## Determination of the biaxial strain in its plane at which ZrHfSe4 (single layer) attains a given electron affinity

For ZrHfSe4 (single layer), the electron affinity depends on the biaxial strain in its plane. The aim is to find the setting that gives 4.60 eV within a tolerance of 0.01 eV, and HSE06@PBE calculations in GPAW are used for this. All structures used here had been relaxed beforehand, with PBE. It is assumed that runs are possible at 0, +1, +2 and +3 % and at no other settings.

At 0 %, the calculation yields 4.70 eV. The value from the first run, made at a limiting setting, is too high. The search is thus confined to one side, and +2 % is tried next, giving 4.63 eV.

If the last two points are joined by a straight line, the target is met at roughly +2.9 %. At +3 %, the nearest setting that can be used, the result is 4.60 eV. This value is accepted, as it lies within the tolerance of the target.

All runs described above are listed below in the order in which they were carried out.

| strain (%) | electron affinity (eV) |
|---|---|
| 0 | 4.70 |
| 2 | 4.63 |
| 3 | 4.60 |